This page tracks a search for the pressure that brings the maximum zone-centre phonon frequency without LO shift of AgW (CsCl type) to 166.7 cm⁻¹ within 0.6 cm⁻¹, with each run done in VASP 6.6.1 at the PBE level. Because runs can only be done at 0, 2, 4 and 8 GPa, the question has to be settled at one of these settings.

At 2 GPa, the first calculation yields 157.3 cm⁻¹.

That is below the target. To see which way the value moves, we also ran at 0 GPa and obtained 154.0 cm⁻¹.

A linear estimate based on the last two runs suggests about 7.7 GPa, so the next run is at 8 GPa, which comes out at 166.7 cm⁻¹.

With that, the result sits within the tolerance of the target, and the search closes after three runs.